Using SevenNet-l3i5 in SevenNet 0.13.0, runs at several settings of biaxial strain in the (100) plane are made until the in-plane stress of Al2GaInO6 (Cm) lies within 0.8 GPa of -8.1 GPa. Only the following settings are available: -3, -1.5, +1.5 and +3 %.

Starting at +1.5 %, the result is 3.7 GPa. Known from physics: more stretching needs more tensile stress. With the current value too high, the search moves to -3 % and obtains -8.4 GPa. Since this lies within the tolerance of the target value, no further runs are needed.